In this protocol the effective hole mass of 13 crystals that contain arsenic is calculated one crystal after the other with PBE in Quantum ESPRESSO until one of them reaches 0.132 mₑ within 0.010 mₑ.

The table below gives, for each candidate, the minimum direct gap obtained in earlier calculations.

\begin{tabular}{lr}
\hline
candidate & minimum direct gap (eV) \\
\hline
Al4GaAs2P3 (Imm2) & 1.471 \\
AlGa2As2P (I-4m2) & 1.077 \\
BAs (zinc blende) & 3.266 \\
Li2Zn2AsP (R3m) & 0.918 \\
Al4As3P (Amm2) & 1.444 \\
Al2Ga5As5P2 (R3m) & 0.668 \\
Al4SbAsP2 (Cm) & 0.931 \\
NaBeAs (half-Heusler) & 1.716 \\
Al8AsP7 (R3m) & 2.254 \\
InHgAsS3 (Cc) & 0.951 \\
AlGa2As3 (R3) & 0.502 \\
Al4SbAs3 (P-43m) & 0.738 \\
Al4AsP3 (Amm2) & 1.469 \\
\hline
\end{tabular}

The choice of candidate follows a trend seen in earlier results for crystals that contain arsenic: where the minimum direct gap is larger, the effective hole mass is mostly larger as well. The first candidate is AlGa2As2P, for which the effective hole mass comes out as 0.158 mₑ. To bring the value down toward the target, a crystal with a smaller minimum direct gap is chosen next: Al4SbAsP2, at 0.931 eV, which gives 0.252 mₑ. For Al4SbAsP2 the result departs from the target instead of approaching it, so the minimum direct gap cannot be all that matters. The search goes on from here. Because the last result is too high, we move to AlGa2As3, whose minimum direct gap of 0.502 eV is smaller. The calculation yields 0.114 mₑ. The straight line through the last two results hits the target near 0.558 eV in minimum direct gap. Of the crystals left, Al2Ga5As5P2 is nearest, with 0.668 eV. It comes out at 0.137 mₑ. Since the value falls inside the tolerance, the search ends here with this crystal as the one sought.